### Searching among crystals that contain boron for a crystal with a chosen formation energy

Target for this search: a formation energy of -0.427 eV/atom, within 0.030 eV/atom, among 10 crystals that contain boron. Candidates are calculated in turn with PBEsol in the unnamed code.

Earlier calculations already provide volume per atom for all candidates, summarised in this table.

```
candidate     structure  volume per atom (Å³)
SiPbB2O6            R-3                10.369
InB3P2N2             Cm                12.992
Ga2InB3As2P4         P1                17.109
ZrVB2            P4/mmm                11.929
In4BSb2P3            Cm                24.960
B3SbAsN            P3m1                12.535
Zr2BC             P-3m1                13.453
ZrFeBC             P4mm                10.560
NbB2             P6/mmm                 9.099
ScB2N3             P3m1                 8.238
```

In earlier results for crystals that contain boron, volume per atom and formation energy mostly rise together: a larger volume per atom goes with a higher formation energy. This guides the choice.

The search begins with NbB2, which gives -0.790 eV/atom.

Since the result is too low, ZrVB2 is chosen next for its larger volume per atom of 11.929 Å³, and it gives -0.265 eV/atom.

From the last two results, a straight line points to a volume per atom of about 11.056 Å³. Closest to that is ZrFeBC, with 10.560 Å³, which gives -0.426 eV/atom.

Here the result is within the tolerance around the target -0.427 eV/atom, so this is the crystal sought.